The task is to find, among 14 crystals of space group Immm, one whose Debye temperature equals 376.35 K within 20.00 K. Each candidate is calculated in turn with UPET 0.3.1 at the PET-OMat-S level. Earlier calculations have given the mean nearest-neighbour distance for every candidate. These values are collected below.

```
candidate	mean nearest-neighbour distance (Å)
Hf4TiB5	2.37
Ti2CrN3	2.08
Mn3Fe6SiGe2	2.42
MnFeNi5Pt	2.51
CoPt2Si6	2.37
Ni2Pd	2.54
TiVSi2	2.54
Co2NiPd2Si10	2.34
NbV2SnO8	2.00
Zr2TiN3	2.22
Ta4VC5	2.19
Hf2TiV2N5	2.13
Ni6Pd	2.46
Ti5CN4	2.13
```

Earlier results for crystals of space group Immm show that a larger mean nearest-neighbour distance mostly goes with a lower Debye temperature. This is used to guide the choice of candidates. The first crystal calculated is Mn3Fe6SiGe2, with a Debye temperature of 538.42 K. Too high a value calls for a larger mean nearest-neighbour distance, and Ni2Pd, with 2.54 Å, is calculated next, yielding 375.17 K. Ni2Pd meets the target with 375.17 K, after two runs.